Search over biaxial strain in the (0001) plane for a set minimum direct gap of GaN (wurtzite)

The question is which biaxial strain in the (0001) plane brings the minimum direct gap of GaN (wurtzite) to 3.62 eV, within 0.02 eV. Calculations with PBE0@PBE in GPAW answer it. Before these calculations, each structure was relaxed with PBE. Runs are possible only at -1.5, -0.75, 0, +0.75 and +1.5 %.

At 0 %, the first result is 3.58 eV. The value falls short of the target. One run cannot show which way to go. A second run at −1.5 % gives 3.68 eV. Fitting a straight line to the last two points puts the target at about −0.60 %. The run at −0.75 %, the nearest option, gives 3.63 eV. The value falls inside the tolerance. The search took three runs in all.

Run log, in order of execution:

```
strain (%)  minimum direct gap (eV)
0                              3.58
−1.5                           3.68
−0.75                          3.63
```